### A survey of crystals that contain arsenic for a prescribed formation energy

To find a crystal with a formation energy of -1.85 eV/atom, within 0.07 eV/atom, among 10 crystals that contain arsenic, the candidates are calculated successively with LDA in CP2K 2026.2. The following table lists the candidates together with their known mean atomic mass.

| candidate | mean atomic mass (u) |
|---|---|
| AlIn2As3 (P3m1) | 80.2 |
| In6SbAs5 (P3m1) | 98.8 |
| GaMoAs (I4mm) | 80.2 |
| CaCd2BiAs (P3m1) | 109.8 |
| Sc3AsTe5Se (Cm) | 92.7 |
| LaFeAsO (P4/nmm) | 71.4 |
| YAsTeSe (R3m) | 92.6 |
| GaIn2As3 (Imm2) | 87.4 |
| BAsO4 (I-4) | 25.0 |
| GaIn3Sb2AsP (Pm) | 95.4 |

The choice is guided by a trend in earlier results for crystals that contain arsenic: those with a higher mean atomic mass mostly show a higher formation energy. The search begins with Sc3AsTe5Se, whose formation energy is calculated to be -0.92 eV/atom. The result lies above the target. A candidate with a lower mean atomic mass is therefore selected, namely LaFeAsO, at 71.4 u, and its calculation yields -1.90 eV/atom. After two runs, LaFeAsO is found to meet the target, with -1.90 eV/atom.